Among 13 crystals that contain arsenic, I searched for one with a band gap of 1.63 eV, within 0.07 eV. The calculations used rSCAN in GPAW, one candidate per run. The geometries come from an earlier relaxation with PBE. That is not the method behind the values here. Below is the mean atomic mass of each candidate, known before the search.

```
candidate    structure  mean atomic mass (u)
Al2GaAs3          P3m1                  58.1
Al4AsP3          P-43m                  34.5
GaInAsN           Pmm2                  68.4
Ga2AsP           P-4m2                  61.3
Ga3AsP2           P3m1                  57.7
Cu2GeAsP          P4mm                  61.1
Ga5AsP4            I-4                  54.7
Al3InAs2P2        Fmm2                  50.9
LaCo2As2        I4/mmm                  81.3
LiGaAsCl    I2_12_12_1                  46.8
Al3As2P           P3m1                  43.6
GaIn2As3            Cc                  87.4
In3SbAsP          P3m1                  95.4
```

For crystals that contain arsenic, earlier results link the two properties in opposite directions. Those with a higher mean atomic mass mostly have a smaller band gap. I picked candidates on that basis.

Cu2GeAsP came first. Its band gap is 0.00 eV. Too low, so I picked Al4AsP3, whose mean atomic mass is lower at 34.5 u. Its result is 1.63 eV. That matches the target of 1.63 eV. The search ends with this crystal, after two runs.